To find the pressure that brings the lattice parameter a of TaNbSi2 (R-3m) to 3.5861 Å (within 0.0040 Å), I ran a series of PBEsol calculations in GPAW 26.7.0. The only settings I can do runs at are 0, 4, 8 and 12 GPa.

I started at 0 GPa and got 3.6118 Å.

At this point the value is too high. Since pressure usually shortens the lattice parameters, I moved to 8 GPa, which gave 3.5613 Å.

A straight line through the last two runs reaches the target at about 4.1 GPa. The nearest setting I can use is 4 GPa, which gives 3.5863 Å.

That meets the target within the tolerance, after three runs.